### Searching crystals of space group Pmm2 for a target volume per atom

We want to find, among 9 crystals of space group Pmm2, one with a volume per atom of 23.68 Å³, give or take 0.60 Å³. Candidates are calculated one after another with PBE in VASP.

We already have the mean atomic mass for all the candidates. It is given in the table below.

```
candidate  mean atomic mass (u)
MoH3                       24.7
In2SiS                     72.4
Zn3CdTe4                  102.4
GaB3As4                    50.2
HfGe3                      99.1
GaAl3As4                   56.3
YRe3                      161.9
Al3BN2                     20.0
ZrAl3B3N                   27.3
```

Among crystals of space group Pmm2, a higher mean atomic mass has mostly gone with a larger volume per atom in earlier results. We use this to choose the next candidate.

1. The first candidate is MoH3, and its volume per atom comes out as 6.14 Å³.
2. Too low, then, so we look for a higher mean atomic mass and pick Zn3CdTe4 (102.4 u). The result is 31.07 Å³.
3. The linear estimate from the last two results is a mean atomic mass of about 79.4 u. The closest remaining candidate is In2SiS, at 72.4 u, which gives 25.05 Å³.
4. From a straight line through the last two results, the mean atomic mass we want is about 65.6 u. The nearest remaining candidate is GaAl3As4 (56.3 u), giving 23.56 Å³.

This is the crystal we were looking for, so the search ends here.